The task is to find a crystal with a volume per atom of 25.04 Å³, within 0.60 Å³, among 10 crystals of space group I4/mcm. Each candidate is calculated separately with PBEsol in the unnamed code.

For each candidate, the mean atomic mass is known in advance, as listed below.

```
candidate	mean atomic mass (u)
InS	73
CsInS2	78
In2Pt	142
InTe	121
TiSi2	35
Al5Ni	32
KInS2	55
Ni2C	43
InTlS2	96
InSe	97
```

Earlier work on crystals of space group I4/mcm shows a common tendency. Those with the higher mean atomic mass mostly also have the larger volume per atom. The next candidate is chosen with this in mind.

We begin with Ni2C, which gives 8.45 Å³. This is too low, so a crystal with a higher mean atomic mass comes next. It is InTe, with a mean atomic mass of 121 u, and it gives 30.59 Å³. The last two results define a straight line. It reaches the target at a mean atomic mass of roughly 101 u, so InSe, at 97 u, is next. Its value is 26.42 Å³. Through the two latest results we draw a straight line, which meets the target near a mean atomic mass of 89 u. We take InTlS2, with 96 u, and obtain 24.78 Å³. The result falls within the tolerance around the target. This crystal is therefore the one looked for, found after four runs.